**A target maximum zone-centre phonon frequency without LO shift among crystals that contain copper**

This part of the data set looks for a crystal among 10 crystals that contain copper whose maximum zone-centre phonon frequency without LO shift is 418.8 cm⁻¹, to within 10.0 cm⁻¹. Candidates are calculated one after the other with SevenNet-0 in SevenNet 0.13.0. Before any calculation of the target property, the mean atomic mass of every candidate was already available, as listed below.

\begin{tabular}{lr}
\hline
candidate & mean atomic mass (u) \\
\hline
Cu2SnF6 (P-31m) & 40 \\
Al2Cu2Au3Sn2 (P3m1) & 112 \\
ZnCu2PbS4 (I-42m) & 66 \\
NiCu4AgSn2 (Pm) & 82 \\
CuSbSe2 (R3m) & 86 \\
ZnCd2CuO4 (Pm) & 52 \\
Ba2CuTe3 (P-6) & 120 \\
Ni4Cu5Sn3 (P3m1) & 76 \\
Al3CuAg (P3m1) & 50 \\
Na2CuAgO4 (Amm2) & 35 \\
\hline
\end{tabular}

For crystals that contain copper, earlier results show that the mean atomic mass and the maximum zone-centre phonon frequency without LO shift mostly move in opposite directions, with a higher mean atomic mass usually meaning a lower maximum zone-centre phonon frequency without LO shift. This pattern guided which candidates were tried.

A first calculation, for Na2CuAgO4, returns 558.5 cm⁻¹. The result is too high. A crystal with a higher mean atomic mass is chosen next, namely Ni4Cu5Sn3, with 76 u, and the calculation gives 195.4 cm⁻¹. Being below the target, this calls for a lower mean atomic mass. The next candidate is therefore Cu2SnF6, whose mean atomic mass of 40 u leads to 390.6 cm⁻¹. The search ended after three runs without a match. Taken together, the results so far and the rule that guided the search point to a crystal with a mean atomic mass between 35 u and 40 u, but none of the untried candidates falls in that range. The closest result was that of Cu2SnF6, at 390.6 cm⁻¹.